For Ga3B2Sb2P3 (R3m), which pressure gives a lattice parameter c of 46.4412 Å, within 0.0500 Å? Each run is a PET-OMAD-S calculation in UPET. The set of possible settings is fixed. It consists of 0, 2, 4 and 8 GPa.

The search begins at 4 GPa, with a result of 46.8189 Å. Because pressure usually shortens the lattice parameters and the current value is too high, the next setting to try is 8 GPa. This yields 46.4299 Å. That meets the tolerance, and the search stops after two runs.